Screening crystals of 5 elements for a target mean nearest-neighbour distance

Among 10 crystals of 5 elements, a crystal is sought whose mean nearest-neighbour distance equals 1.4329 Å to within 0.0400 Å. Candidates are calculated one after the other with PBEsol in VASP 6.6.1.

For all candidates, the mean atomic mass is available beforehand. The values are as follows.

```
candidate              mean atomic mass (u)
ZrHfCr2C2N2 (P3m1)                    53.22
NaCdCO3F (P-6m2)                      30.63
BaSrHf2Pt4Bi4 (R3m)                  183.18
ScAl4GaIn2O12 (P1)                    32.21
Ag2HgSnSe2S2 (C2)                     94.64
MnCoNi2Pd2Pt2 (Pmmm)                 104.28
CsRbGa2BrCl5 (Imm2)                   61.50
La4Al12CuAgAu2 (I4mm)                 72.24
Li4H8BrCl3O4 (Pm)                     14.30
Al2Ga2GeSb2Te (C2)                    79.64
```

Among crystals of 5 elements, a higher mean atomic mass has mostly gone with a larger mean nearest-neighbour distance in earlier results, and the search makes use of this.

For CsRbGa2BrCl5, the first candidate, the calculated mean nearest-neighbour distance is 2.6919 Å.

With the value too high, Li4H8BrCl3O4 is chosen next for its lower mean atomic mass of 14.30 u. Its result is 1.4317 Å.

The result matches the target of 1.4329 Å, so this is the crystal that was looked for.